This section describes a search for the biaxial strain in the (0001) plane that brings the band gap of MoSeS (P6_3mc) to 0.63 eV, within 0.01 eV. All runs use rev-vdW-DF2 in CP2K 2026.2. Runs can be carried out at 0, +0.8, +1.6 and +2.4 % only.

Starting at 0 %, the value obtained is 0.79 eV. At the extreme setting used first, the computed value is too high. The remaining settings lie on a single side, and +1.6 % is taken next. It gives 0.74 eV. The direction of the last step was correct, though the target was not yet reached. A run at +2.4 %, further along, yields 0.63 eV. The result matches the target within the tolerance, and the workflow stops after three runs.